## A numerical search through crystals of space group I-4 for a wanted band gap

Which of 17 crystals of space group I-4 has a band gap of 2.079 eV, within 0.100 eV? I calculate the band gap candidate by candidate with AM05 in VASP.

Known values of the volume per atom, from earlier calculations, for each candidate:

\begin{tabular}{lr}
\hline
candidate & volume per atom (Å³) \\
\hline
YScV2O8 & 11.067 \\
Ga4Ge2SeS & 22.890 \\
Be2SiSnN4 & 9.627 \\
InPS4 & 25.099 \\
Ga2CdSe4 & 25.901 \\
Na2AlGaS4 & 22.896 \\
Ga2CdO4 & 14.486 \\
InAgGeSe4 & 26.197 \\
YV2InO8 & 11.377 \\
InCuGeSe4 & 25.480 \\
YV2GaO8 & 10.782 \\
Hf2SiGeO8 & 9.963 \\
ZnAgSbO4 & 16.532 \\
Al2GaInN4 & 11.786 \\
Zr2TiGeO8 & 10.526 \\
CaZrTiPbO6 & 12.535 \\
SiGeSn2O8 & 10.097 \\
\hline
\end{tabular}

Guide for the search: among crystals of space group I-4, earlier results show that a larger volume per atom mostly comes with a smaller band gap.

The first candidate is Ga2CdO4, which gives 1.879 eV. The last value is too low. I continue with Al2GaInN4, whose volume per atom of 11.786 Å³ is smaller, and get 2.115 eV. That matches the target of 2.079 eV within the tolerance, and I stop after two runs.